The aim is to find the biaxial strain in the (001) plane at which the volume per atom of NbNO (I4_1md) reaches 13.108 Å³, within 0.020 Å³. This is determined by calculations with AM05 in SIESTA. Runs can be performed at -1.5, 0, +1.5 and +3 %, and at no other setting.

Starting at +3 %, the calculation returns 13.352 Å³. It is known that stretching a crystal usually gives it more volume. As the value was too high, the search moved to +1.5 %, and the result was 13.214 Å³. The linear estimate from the last two runs is about +0.3 %. The run is made at 0 %, the nearest available setting, and gives 13.108 Å³. This lies within the tolerance of the target value, and the search ends here.

Table of all runs, listed in the order in which they were carried out:

\begin{tabular}{lr}
\hline
strain (\%) & volume per atom (Å³) \\
\hline
3 & 13.352 \\
1.5 & 13.214 \\
0 & 13.108 \\
\hline
\end{tabular}